Among 13 crystals of four elements, we look for one whose minimum direct gap comes to 5.10 eV within 0.20 eV, calculating the minimum direct gap with G0W0@PBE in VASP 6.6.1 for one candidate after another. The geometries on which these values rest were obtained earlier by relaxation with r2SCAN.

The table below lists the mean atomic mass, already known, for each of the candidates.

\begin{tabular}{lrr}
\hline
candidate & structure & mean atomic mass (u) \\
\hline
AlGa2InAs4 & Cm & 72.6 \\
Zn2CdSe2S & P3m1 & 72.2 \\
LaSc2SbO6 & R32 & 44.7 \\
ZnInSiN3 & Cc & 41.7 \\
Al2GaB3N6 & P3m1 & 20.0 \\
ZnCdC2O6 & R-3 & 29.8 \\
MgZn2Se2S & P3m1 & 57.5 \\
SrCaZr2O6 & Imm2 & 40.6 \\
YScGa2N4 & P4mm & 41.2 \\
Sr2MgTeO6 & Fm-3m & 42.3 \\
Li6BrClO2 & P4/mmm & 18.9 \\
HfSi2GeO8 & Immm & 36.3 \\
BaSrTi2O6 & P4/mmm & 41.7 \\
\hline
\end{tabular}

Earlier results for crystals of four elements show that those with a higher mean atomic mass mostly have a smaller minimum direct gap. This guides the choice among the candidates. We begin with LaSc2SbO6, for which the calculation gives 1.76 eV. Being too low, this points towards a lower mean atomic mass. The candidate Li6BrClO2, with a mean atomic mass of 18.9 u, gives 6.73 eV. A straight line through the last two results puts the target at a mean atomic mass of about 27.4 u. Of the candidates left, ZnCdC2O6 comes nearest, with 29.8 u, and it gives 6.34 eV. To bring the result down, a crystal with a higher mean atomic mass is chosen, namely SrCaZr2O6 at 40.6 u, and it yields 5.37 eV. A linear estimate through the last two points gives a mean atomic mass of about 43.6 u for the target. The remaining candidate closest to this is Sr2MgTeO6, with 42.3 u, and the calculation gives 5.02 eV. The value lies within the tolerance, so this is the crystal the search was meant to find.